# Adjusting pressure to reach a chosen volume per atom in SiC (P6_3mc)

Task: set the pressure so that the volume per atom of SiC (P6_3mc) is 10.263 Å³, within 0.040 Å³. Method: CHGNet 0.3.0. Program: the chgnet package. The available settings are 0, 5, 10 and 15 GPa. No other setting can be run.

Start at 0 GPa. The run gives 10.499 Å³. The value so far is too high. Since pressure lowers the volume per atom, the next setting is 10 GPa. It gives 10.038 Å³. A straight line through the last two runs reaches the target at about 5.1 GPa. The nearest available setting is 5 GPa. It gives 10.251 Å³. The target 10.263 Å³ is met within the tolerance. The search ends here.